### A chosen maximum atomic spin moment sought among films with (110) faces that contain gold

Target: a maximum atomic spin moment of 3.7 μB within 0.1 μB, among 8 films with (110) faces that contain gold. Each candidate is calculated in turn with PBE in Quantum ESPRESSO 7.5.

Each candidate's density of states near the Fermi level is already known from earlier calculations:

```
candidate      crystal structure                    film  DOS within 0.2 eV of the Fermi level (states/eV per atom)
Mn2NiAu(110)              P4/mmm                   6.3 Å                                                        0.6
Ni2AuPt(110)                   –  8 Å, Au at the surface                                                        1.4
MnAlAu2(110)             Heusler                   4.5 Å                                                        0.5
MnCo2Au(110)                Pmm2                   4.3 Å                                                        1.0
Zn2CoAu(110)              P4/mmm                   6.6 Å                                                        1.0
ZrMnInAu(110)               P4mm                   4.9 Å                                                        0.8
Fe2CoAu(110)                Pmmm                   4.3 Å                                                        1.1
Ni2AuIr(110)                Pmmm                   6.5 Å                                                        1.5
```

Earlier results for films with (110) faces that contain gold show that a higher density of states near the Fermi level mostly goes with a smaller maximum atomic spin moment. This guides the choice of candidates.

Ni2AuPt(110) first. Its maximum atomic spin moment comes out as 0.7 μB. Since the target is undershot, the next candidate is Mn2NiAu(110), whose density of states near the Fermi level is lower at 0.6 states/eV per atom, and it returns 3.8 μB. Close enough to 3.7 μB, so this is the crystal sought.